Adjusting share of Rh replaced by Ru to reach a chosen density in AlRh (CsCl type)

Target: a density of 8.188 g/cm³ for AlRh (CsCl type), within 0.008 g/cm³. To get there, the share of Rh replaced by Ru is changed and each run is calculated in the unnamed plane-wave code with PBEsol. Calculations are limited to 0, 25, 50, 75 and 100 %.

First run at 75 %: 8.112 g/cm³.

The value is below the target. To learn the direction, 25 % is tried next and gives 8.207 g/cm³.

The target lies between the results at 25 % and 75 %, so 50 % is next. It gives 8.165 g/cm³.

Neither 25 % nor 50 % comes within the tolerance, though 8.188 g/cm³ lies between their results and no setting lies between them. Nearest: 25 %, with 8.207 g/cm³. Drawing a straight line between the results gives about 36 %.

Below are the runs, in the order they were done.

| share replaced (%) | density (g/cm³) |
|---|---|
| 75 | 8.112 |
| 25 | 8.207 |
| 50 | 8.165 |